**Selection of a crystal from crystals that contain potassium by its volume per atom**

The question is which of 9 crystals that contain potassium has a volume per atom of 22.1 Å³, within 0.6 Å³. The volume per atom is calculated with PBE+D3(BJ) in CP2K 2026.2, one candidate at a time.

The table lists the known mean atomic mass of each candidate.

| candidate | structure | mean atomic mass (u) |
|---|---|---|
| K6IBrO2 | P4/mmm | 47 |
| CsK3F4 | Pm-3m | 41 |
| K2ClF | P4/mmm | 33 |
| KLiBr2 | P4/mmm | 51 |
| CsK3 | P4/mmm | 63 |
| KNa2AuO2 | I4mm | 52 |
| K2BiSbF12 | Cmmm | 40 |
| K2BaS2 | P-3m1 | 56 |
| CsKF2 | P4/mmm | 53 |

The choice of candidates relies on earlier results for crystals that contain potassium. There, the volume per atom mostly rises with the mean atomic mass. Those with a higher mean atomic mass mostly have a larger volume per atom.

1. First, K2BiSbF12 is tried. Its volume per atom is 17.9 Å³.
2. The value lies below the target. So the next candidate should have a higher mean atomic mass. CsK3F4 is chosen, at 41 u. Its result is 22.0 Å³.

This is the crystal looked for. The search concludes.